**The search for a given Debye temperature among crystals that contain titanium**

Which of 11 crystals that contain titanium has a Debye temperature of 591.80 K, within a tolerance of 20.00 K? To answer this, the Debye temperature of individual candidates is calculated in turn with PBEsol in the unnamed plane-wave code. Values of the volume per atom, obtained in earlier calculations, are available for all candidates and are given below.

```
candidate,structure,volume per atom (Å³)
HfTiSe4,P2_1,21.179
TiIr2Mo5,P-4m2,15.051
TiCu4Pt,F-43m,12.487
HfTiSi,P6_3/mmc,16.228
Ti2Al3C4,P6_3/mmc,10.637
Ca2TiFeO6,P4/mmm,10.813
MgTiPt2,P4/mmm,15.233
TiO2,Pa-3,9.472
Ti4InGeC2,P-6m2,13.840
Ti4Pd3PtGe4,P-43m,17.059
TiAlNi2,Heusler,12.372
```

Earlier results for crystals that contain titanium show that those with a larger volume per atom mostly have a lower Debye temperature. This tendency guides the choice of candidates here. Starting with HfTiSe4, the calculated Debye temperature is 245.93 K. The result is below the target, which points to a crystal with a smaller volume per atom. For MgTiPt2, with a volume per atom of 15.233 Å³, the value obtained is 338.81 K. Since the result falls short of the target, the next candidate is chosen with a smaller volume per atom. This is Ti2Al3C4, with a volume per atom of 10.637 Å³, and its calculation yields 925.82 K. A linear estimate from the last two results puts the target near a volume per atom of 13.252 Å³. The closest remaining candidate is Ti4InGeC2 (13.840 Å³), which yields 587.30 K. The deviation from the target lies within the tolerance. This crystal is accordingly the one sought, found after four runs.